Target: a formation energy of -0.57 eV/atom within 0.04 eV/atom, among 12 crystals that contain gallium. Each candidate was calculated individually with PET-MAD-S 1.6 using UPET. The table below lists the volume per atom of each candidate as known from earlier calculations.

| candidate | structure | volume per atom (Å³) |
|---|---|---|
| YAl3Ga2N6 | Cm | 11.857 |
| Y3Al3Ga2N8 | P3m1 | 13.407 |
| AlGa2InSb3P | P1 | 28.172 |
| GaIn4P5 | R3m | 24.617 |
| Ga2In2Bi3P | Pmm2 | 31.714 |
| GaIn4As5 | R3m | 27.319 |
| Ga2InB3N6 | P3m1 | 9.223 |
| La2Al3Ga3PdPt3 | P3m1 | 18.484 |
| GaTe | I4/mcm | 28.964 |
| AlGa3P4 | P-4m2 | 20.304 |
| ScGaN2 | C2 | 10.413 |
| ScGaIn2N4 | P3m1 | 14.247 |

Within crystals that contain gallium, earlier results link a larger volume per atom to a higher formation energy in most cases. The candidates were chosen on this basis. For YAl3Ga2N6, the first candidate, the calculated formation energy is -1.25 eV/atom. The result is too low. The next candidate, GaIn4P5, has a larger volume per atom (24.617 Å³) and gives -0.38 eV/atom. Linear estimate: a volume per atom of about 21.830 Å³. Nearest remaining candidate: AlGa3P4, with 20.304 Å³. Result: -0.58 eV/atom. This crystal is the one sought, and the search ends after three runs.